Among 11 crystals that contain silicon, we look for a formation energy of 0.453 eV/atom, allowing a tolerance of 0.100 eV/atom. The formation energy is computed with MACE-MPA-0 in MACE 0.3.16, one candidate at a time.

Earlier calculations provide the volume per atom for every candidate. These values are collected below.

| candidate | structure | volume per atom (Å³) |
|---|---|---|
| Si2Ge2PbC | Imm2 | 21.69 |
| Zr3SiO8 | Pmmm | 10.54 |
| Ti3Pt3Si2Ge | P-62m | 15.37 |
| MgSiN2 | Pna2_1 | 10.86 |
| Si7C5 | P3m1 | 11.83 |
| ZrHfSiGe | Pmmm | 18.69 |
| MgSiO3 | Cm | 10.92 |
| ZrTi2TaSi8 | Pmm2 | 14.97 |
| Li4ZrTiSi2O10 | P4mm | 10.92 |
| HfTi2NiSi4 | Pm | 14.62 |
| CoSi | zinc blende | 16.89 |

Earlier results for crystals that contain silicon show that those with a larger volume per atom mostly have a higher formation energy. This tendency guides the choice among the candidates. For HfTi2NiSi4, the first candidate, the formation energy comes out as -0.594 eV/atom. Since the result is too low, the next candidate should have a larger volume per atom. We choose CoSi, with 16.89 Å³, and obtain 0.372 eV/atom. This crystal is therefore the one that was sought, and the search ends after two runs.